Setting the density of HfPtTe4 (P2/m) by adjusting the pressure

The target is a density of 9.0 g/cm³ for HfPtTe4 (P2/m), with a tolerance of 0.1 g/cm³, and the setting to be varied is the pressure. The calculations are done with rVV10 in VASP. Runs can be carried out only at 0, 1, 2 and 4 GPa, so the answer has to be found among these settings.

Starting at 0 GPa, the calculation returns 8.2 g/cm³. So far the value is too low. Since pressure raises the density, the next setting should lie on the side that corrects this, and 2 GPa was chosen. It gave 8.6 g/cm³. The last two runs define a straight line that crosses the target at about 4.0 GPa. Of the available settings, 4 GPa is closest, and it yields 9.0 g/cm³. This is within the tolerance, and the search ends here after three runs.